# Which shear strain between [001] and [110] gives InP (zinc blende) the wanted mean nearest-neighbour distance

At which shear strain between [001] and [110] does the mean nearest-neighbour distance of InP (zinc blende) come to 2.535 Å, within 0.001 Å? This was answered with TM calculations in VASP. Runs were possible only at 0, +1.8, +3.6 and +5.4 %.

The first run, at 0 %, gave 2.545 Å. Since the opening run sat at the edge of the available settings and came out too high, only one direction was left to search. +1.8 % followed and returned 2.538 Å. The direction was right, the step too small. The next run, at +3.6 %, gave 2.535 Å. The tolerance was met at this point, and the search for 2.535 Å was complete.